Sought: the biaxial strain in the (0001) plane at which the mean nearest-neighbour distance of Ge2Sb2Te5 (P-3m1) reaches 2.990 Å, within 0.001 Å. This is answered by calculations with rev-vdW-DF2 in VASP. Runs are restricted to the settings -1, -0.5, 0, +0.5 and +1 %.

At 0 %, the first result is 3.002 Å. So far the result is too high. It is known that stretching a crystal usually moves its atoms apart. The next setting was therefore -1 %, which gave 2.989 Å. This is close enough to the target. The search was completed in two runs.